This protocol describes a search for the strain along [010] under uniaxial stress at which the volume per atom of Mg2SnS4 (Pnma) equals 22.55 Å³ within 0.02 Å³. All runs use PBE in VASP. Keep in mind that calculations are possible at -1.2, 0, +1.2 and +2.4 % and at no other settings.

At 0 %, the first calculation gives 22.27 Å³. Known from physics: stretching a crystal usually gives it more volume. With the current value too low, the search moves to +2.4 % and obtains 22.54 Å³. This lies within the tolerance around the target of 22.55 Å³, so the search ends after two runs.